The task was to set the strain along [0001] under uniaxial stress so that PdTe (NiAs type) had a basal-plane Drude plasma energy of 5.3 eV, within 0.1 eV. Calculations with r2SCAN in the unnamed plane-wave code answered it. The answer had to come from runs at -3.6, -2.4, -1.2 and 0 %. Those were the only settings allowed.

First we tried -3.6 %. That gave 5.6 eV.

The first run had used the setting at one end of the range. Its result was too high. Only settings on one side were left. The next was -1.2 %. It gave 5.3 eV. With 5.3 eV at -1.2 %, the target was met. In total we made two runs.